To determine the strain along [100] under uniaxial stress at which LiNbO3 (C2/m) attains a density of 4.089 g/cm³, within 0.004 g/cm³, a series of PBEsol calculations was carried out in VASP. Only the settings -1.6, -0.8, 0, +0.8 and +1.6 % can be examined, as the runs are restricted to these values.

Starting at 0 %, the calculation gives 4.127 g/cm³. Because stretching a crystal usually lowers its density, a result that is too high points to the side of the range where +1.6 % lies, and the run at that setting gave 4.087 g/cm³.

This is close enough to the target of 4.089 g/cm³, and the search ended after two runs. By interpolation, the value would equal 4.089 g/cm³ precisely at approximately +1.520 %.